**Thickness of a film with (110) faces as a control on the density of states near the Fermi level of Y4HfN5 (I4/m)**

We sought the thickness of a film with (110) faces at which the density of states near the Fermi level of Y4HfN5 (I4/m) reached 0.189 states/eV per atom to within 0.002 states/eV per atom, using PBEsol calculations in the unnamed plane-wave code. The search was limited to the settings for which runs were possible, namely 5.3, 10.7, 16 and 21.3 Å.

Starting at 16 Å, we obtained 0.183 states/eV per atom.

The value was below the target, and the direction was not yet known, so we tried 10.7 Å next. This gave 0.188 states/eV per atom.

This met the target of 0.189 states/eV per atom within the tolerance after two runs in total.